At which strain along [110] under uniaxial stress does the volume per atom of LaH3 (Fm-3m) come to 10.84 Å³, within 0.01 Å³? This is found out here by a series of calculations with MACE-MPA-0, carried out in MACE. For this question, the settings at which runs can be carried out are -1, -0.5, 0, +0.5 and +1 %, and no others.

A value of 10.79 Å³ is found in the first run, which is made at 0 %. A value that is too low has been obtained. As stretching a crystal usually gives it more volume, the next run is made at +0.5 %. This run yields 10.81 Å³. A straight line through the last two runs reaches the target at about +1.25 %. The nearest setting available is +1 %, where 10.84 Å³ is obtained. The result is close enough to the target, 10.84 Å³, and no further runs are needed. In total, three runs were made.